The volume per atom of NiPt3 (Cu3Au type) as a function of biaxial strain in the (110) plane

At which biaxial strain in the (110) plane does NiPt3 (Cu3Au type) reach a volume per atom of 14.27 Å³, within 0.01 Å³? We answer this with PBE calculations in VASP 6.6.1. Only the settings -3.6, -2.4, -1.2 and 0 % are available for runs.

The first run, at 0 %, gives 14.56 Å³.

It is known that stretching a crystal usually gives it more volume. As the current value is too high, the search moves to -2.4 % and obtains 14.30 Å³.

The direction was right, so we push on to -3.6 %, which gives 14.27 Å³.

This lies within the tolerance of the target, so the search ends after three runs.